Which of the crystals of space group P-43m has the wanted density

A density of 4.666 g/cm³, within 0.200 g/cm³, is wanted from one of 16 crystals of space group P-43m. Calculations with PET-OMat-S in UPET 0.3.1 test the candidates one after another.

The mean atomic mass of every candidate is known in advance. It is listed below.

```
candidate,mean atomic mass (u)
Al4P3N,26.9
CaHF,20.0
Zn3CdS4,54.6
CdHg3Te4,153.1
Lu3YNi4Sb4,111.3
Al3InN4,31.5
TaCu3S4,62.5
Si3C5,18.0
CuAg3Cl4,66.1
AlB3N4,14.4
Mg3Ag2Te4,88.8
Ga4As3N,64.7
Na7LiSe4,40.3
Nb4GeC3,60.0
ZnCd3Se4,89.8
NaAg3I4,106.8
```

Among crystals of space group P-43m, those with a higher mean atomic mass mostly have a higher density, according to earlier results. The search follows this.

First comes Si3C5, with a result of 3.229 g/cm³. The value is too low. Next comes Zn3CdS4, whose mean atomic mass is higher, at 54.6 u. It gives 4.198 g/cm³. A straight line through the last two results puts the target at a mean atomic mass of about 72.3 u. The closest remaining candidate is CuAg3Cl4, at 66.1 u. It gives 4.325 g/cm³. Assuming a straight line through the last two results, the target lies at a mean atomic mass of about 97.0 u. We pick ZnCd3Se4, whose mean atomic mass of 89.8 u is closest, and get 5.284 g/cm³. That is too high. So we take a crystal with a lower mean atomic mass: Mg3Ag2Te4, at 88.8 u. It gives 4.649 g/cm³. That matches the target of 4.666 g/cm³. The search ends here.